**Selecting a crystal from crystals that contain tungsten by its shear modulus**

In this protocol the shear modulus of 11 crystals that contain tungsten is calculated one crystal after the other with PET-MAD-S 1.6 in UPET 0.3.1 until one of them reaches 167 GPa within 4 GPa. The table below gives, for each candidate, the formation energy obtained in earlier calculations.

| candidate | formation energy (eV/atom) |
|---|---|
| WAs2 (Cmc2_1) | -0.029 |
| Hf3W2C5 (I-4m2) | -0.155 |
| Nb3W2 (Fmmm) | -0.021 |
| WP (WC type) | -0.403 |
| WMoC (I-4m2) | -0.015 |
| HfRuWC (P-6m2) | -0.303 |
| LaWB4 (Cmmm) | -0.520 |
| Ti2W3 (C2/m) | -0.114 |
| HfWN2 (Ama2) | -1.095 |
| TiW2MoSi5 (Cm) | -0.313 |
| NbAl10W (P312) | -0.208 |

The choice of candidate follows a trend seen in earlier results for crystals that contain tungsten: where the formation energy is higher, the shear modulus is mostly lower.

For TiW2MoSi5, with which the search opens, the result is 126 GPa. Since the result lies below the target, we turn to a crystal with a lower formation energy, namely WP at -0.403 eV/atom. It gives 130 GPa. To raise the value toward the target, a crystal with a lower formation energy is chosen next: LaWB4, at -0.520 eV/atom, which gives 158 GPa. Because the last result is too low, we move to HfWN2, whose formation energy of -1.095 eV/atom is lower. The calculation yields 221 GPa. In total, four runs were carried out, and the search ends without locating the wanted crystal. From the trend in the results and the guiding rule, its formation energy ought to lie between -1.095 eV/atom and -0.520 eV/atom, but the remaining candidates all fall outside this window. The nearest value found belongs to LaWB4 and amounts to 158 GPa.